**Finding the biaxial strain in the (100) plane at which Si2GeSnC2 (Cm) has a given strain normal to the plane**

Exercise: at which biaxial strain in the (100) plane does the strain normal to the plane of Si2GeSnC2 (Cm) reach −0.296 %, within 0.060 %? We answer this with calculations using PBE in VASP. A calculation is possible at -1.5, -0.75, +0.75 and +1.5 %, but at no other setting.

Start with +1.5 %. The calculation returns −0.574 %.

We have a value that is too low. It is known that a crystal that is stretched in a plane usually gets thinner across it. This points to +0.75 % as the next setting. That run gives −0.301 %.

This meets the target of −0.296 % within the tolerance. The search took two runs.